Finding the pressure that gives SiO2 (Fd-3m) the wanted lattice parameter a

We want to find the pressure at which SiO2 (Fd-3m) has a lattice parameter a of 7.4351 Å, give or take 0.0040 Å. To find it, we run rev-vdW-DF2 in CP2K 2026.2. Runs exist for 0, 1.5, 3 and 4.5 GPa. Those are the only settings we can pick from.

We start at 0 GPa and get 7.4605 Å. The current value is too high. It is known that pressure usually shortens the lattice parameters. Following that, the next setting is 3 GPa, with a result of 7.4098 Å.

If we draw a straight line through the last two runs, it reaches the target at about 1.5 GPa. The nearest setting we can use is 1.5 GPa, and that gives 7.4346 Å. That is within the tolerance, so the search ends here, after three runs.